# Search over strain along [001] under uniaxial stress for a chosen mean nearest-neighbour distance of Ga5Sb2AsP2 (Cm)

Runs with PBEsol in VASP are used to find the strain along [001] under uniaxial stress at which Ga5Sb2AsP2 (Cm) reaches a mean nearest-neighbour distance of 2.413 Å. A deviation of up to 0.001 Å is accepted. Calculations are available only at -4.5, -3, -1.5 and 0 %.

At -1.5 %, the first run gives 2.422 Å.

A result that is too high calls for a change of setting. The change is chosen because stretching a crystal usually moves its atoms apart. -3 % is taken next. It yields 2.413 Å.

The target of 2.413 Å is reached within the tolerance. The search ends after two runs.